For SiO2 (C2/c), the share of O replaced by Br is sought at which the gap between filled and empty levels equals 1.21 eV to within 0.04 eV. Each run uses PBEsol in the unnamed plane-wave code. The available settings are limited to 0, 2.78, 4.17 and 8.33 %.

At 8.33 %, the first run yields 0.88 eV. The value from the first run, at the end of the range, is too low. The search therefore continues on the one remaining side with 2.78 %, which yields 1.23 eV.

The result lies within the tolerance, so the search stops here. Interpolation between the runs places exactly 1.21 eV at about 3.10 %.